Among 17 sheets that contain sulfur, which one comes to an electron affinity of 3.60 eV, within 0.10 eV? To find out, r2SCAN calculations are run in VASP 6.6.1, one crystal at a time. All structures used here come from an earlier relaxation with PBEsol.

The table below collects the band gap for every candidate, as found in earlier calculations.

<table>
<tr><th>candidate</th><th>band gap (eV)</th></tr>
<tr><td>TiSn2S6</td><td>0.9</td></tr>
<tr><td>CdSnAs2S6</td><td>1.3</td></tr>
<tr><td>HfS3</td><td>1.4</td></tr>
<tr><td>Bi2Sb2Te5S</td><td>0.9</td></tr>
<tr><td>Bi6Sb2Se11S</td><td>1.0</td></tr>
<tr><td>Bi4Te3S3</td><td>0.7</td></tr>
<tr><td>ZrHf2SeS5</td><td>1.3</td></tr>
<tr><td>HfSn3Se6S2</td><td>0.6</td></tr>
<tr><td>GeSn3TeSe4S3</td><td>0.6</td></tr>
<tr><td>Bi4Sb2S9</td><td>1.0</td></tr>
<tr><td>ZrSnS4</td><td>0.6</td></tr>
<tr><td>NbReS4</td><td>1.5</td></tr>
<tr><td>TaNbSe2S2I4</td><td>1.6</td></tr>
<tr><td>Sn2SeS</td><td>1.3</td></tr>
<tr><td>Bi2Sb2Te2SeS3</td><td>1.4</td></tr>
<tr><td>ZrHf2Se2S4</td><td>1.1</td></tr>
<tr><td>Zr3SnS8</td><td>0.4</td></tr>
</table>

To choose among the candidates, we use what earlier results show for sheets that contain sulfur: a larger band gap mostly comes with a smaller electron affinity.

1. For Bi2Sb2Te2SeS3, the first candidate, the result is 4.69 eV.
2. The result is too high. We move to a crystal with a larger band gap, TaNbSe2S2I4 (1.6 eV), which gives 3.66 eV.

The result is within the tolerance. This is the crystal we were searching for.